## Strain along [001] under uniaxial stress that gives LaCu2Sn2 (P4/nmm) the wanted mean nearest-neighbour distance

At which strain along [001] under uniaxial stress does the mean nearest-neighbour distance of LaCu2Sn2 (P4/nmm) come to 2.7718 Å? The answer is found by calculations with r2SCAN in VASP. A deviation of up to 0.0010 Å is accepted. The available settings are limited to 0, +1.5, +3 and +4.5 %.

The search starts at 0 %. The result is 2.7559 Å. The current value is too low. It is known that stretching a crystal usually moves its atoms apart. The search therefore moves to +1.5 %, which gives 2.7644 Å. The last two results define a straight line. This line meets the target at about +2.8 %. The next run uses the nearest setting, +3 %, and gives 2.7725 Å. The result is close enough to the target. The search finishes after three runs.